## On the biaxial strain in the (001) plane required for a given in-plane stress of Mg2Cd6Se5S3 (Cm)

Calculations with r2SCAN, performed in VASP 6.6.1, are used to determine the biaxial strain in the (001) plane at which Mg2Cd6Se5S3 (Cm) attains an in-plane stress of -1.5 GPa, to within 0.1 GPa. The set of settings at which calculations were possible is limited to -2, -1, +1 and +2 %.

Calculated at +2 %, the value is 1.4 GPa. The value obtained so far is too high. Since more stretching needs more tensile stress, the next run uses -1 %, which gives -0.7 GPa.

A linear estimate from the last two runs places the target near -2.1 %. The closest setting that can be used is -2 %, and there the value is -1.4 GPa. With this result inside the tolerance, the search is complete after three runs.

A summary of all runs, in the sequence in which they were made, is provided below.

\begin{tabular}{lr}
\hline
strain (\%) & in-plane stress (GPa) \\
\hline
2 & 1.4 \\
-1 & -0.7 \\
-2 & -1.4 \\
\hline
\end{tabular}